The task is to find, among 8 crystals that contain antimony, a crystal whose minimum direct gap is 1.70 eV within 0.06 eV. I run revPBE+D3 in SIESTA for one candidate after another.

The table below lists the mean nearest-neighbour distance of each candidate, taken from earlier calculations.

\begin{tabular}{lrr}
\hline
candidate & structure & mean nearest-neighbour distance (Å) \\
\hline
Sb2S3 & R-3m & 2.7467 \\
Ga4SbP3 & P-43m & 2.4402 \\
Al5SbP4 & I-4 & 2.4015 \\
AlSb & zinc blende & 2.6817 \\
BiSbTe2S & R3m & 2.9721 \\
BiSb3S6 & R3m & 2.7603 \\
Bi2Sb2Se3S3 & R3m & 2.8248 \\
CsSbF6 & R-3 & 2.1133 \\
\hline
\end{tabular}

Earlier results for crystals that contain antimony show that those with a larger mean nearest-neighbour distance mostly have a smaller minimum direct gap. I use this to choose the next candidate.

1. For CsSbF6, the first candidate, I get a minimum direct gap of 4.51 eV.
2. Too high. The next candidate should have a larger mean nearest-neighbour distance, so I pick Sb2S3 (2.7467 Å), which gives 0.25 eV.
3. The last two results, joined by a straight line, point to a mean nearest-neighbour distance of about 2.5311 Å. I pick Ga4SbP3, the nearest remaining candidate with 2.4402 Å, which gives 0.51 eV.
4. Too low. The next candidate should have a smaller mean nearest-neighbour distance, so I pick Al5SbP4 (2.4015 Å), which gives 1.73 eV.

This is the crystal I was after, which ends the search.